For NiSb (NiAs type), the density depends on the biaxial strain in the (0001) plane. The aim is a density of 8.55 g/cm³, within 0.01 g/cm³. We calculate it with PBE in VASP. The choice of setting is limited. A run can be made at -1.5, -0.75, 0, +0.75 and +1.5 % only.

We begin at +0.75 %. The result is 8.44 g/cm³. The current value is too low. We recall that stretching a crystal usually lowers its density. This points to 0 % as the next setting, and the calculation gives 8.51 g/cm³.

Drawing a straight line through the last two points, we expect the target near −0.43 %. The run at −0.75 %, the nearest setting, gives 8.58 g/cm³. Neither −0.75 % nor 0 % gives a result within the tolerance, although the target of 8.55 g/cm³ lies between them. No other setting lies in between. The closest result is 8.58 g/cm³, from −0.75 %. A straight line between the two points meets the target near −0.43 %.

The table below lists all runs described above, in the order in which they were made.

```
strain (%)  density (g/cm³)
0.75                   8.44
0                      8.51
−0.75                  8.58
```